Finding the thickness of a film with (10-10) faces that gives MgTe (NiAs type) a chosen minimum direct gap

At which thickness of a film with (10-10) faces does MgTe (NiAs type) have a minimum direct gap of 1.51 eV, within 0.03 eV? Calculations with PBE in FLEUR MaX-R8.1 provide the answer. The crystal structures used here had been relaxed beforehand with r2SCAN. We cannot choose the setting freely, because runs are possible only at 7.2, 10.9, 14.5 and 18.1 Å.

We start at 10.9 Å and obtain 1.62 eV.

We are above the target, and with only one run the way forward is not clear. At 14.5 Å the value is 1.52 eV. Since this lies within the tolerance, no further runs are needed. In total the search took two runs.